The aim of this part of the work was to locate the pressure for which the lattice parameter a of RuO4 (C2/c) equals 8.9891 Å within a tolerance of 0.0200 Å. The calculations were carried out with PET-OMat-S+D3(BJ) in UPET. Since runs are possible only at 0, 1, 2 and 3 GPa, the answer is restricted to these values.

The search started from 1 GPa, which gives a value of 9.1583 Å. It is known that pressure usually shortens the lattice parameters. As the current result was too high, this pointed to 2 GPa as the next setting, and the run there gave 9.0316 Å. Because the value moved towards the target but fell short, we went on to 3 GPa, where the calculation yields 8.9401 Å. The search closed without success. Of the two adjacent settings 2 GPa and 3 GPa, whose results enclose the target of 8.9891 Å, 2 GPa comes nearer with 9.0316 Å, but still lies outside the tolerance, as does the other. Interpolating linearly between them gives about 2.5 GPa for the target.